The question is which biaxial strain in the (001) plane gives CrSb2 (Pnn2) a maximum atomic spin moment of 2.56 μB, allowing a deviation of 0.01 μB. I answer it with VASP 6.6.1, at the PBE level. The available settings are limited to -1.5, -0.75, 0, +0.75 and +1.5 %. No other settings can be run.

Beginning with 0 %, I get 2.63 μB. Too high. To find the direction I need a second point, and at +1.5 % I obtain 2.72 μB. A linear estimate from the last two runs puts the target near -1.17 %. I run at -1.5 %, the closest available setting, and get 2.56 μB. With this value inside the tolerance, the search is complete after three runs.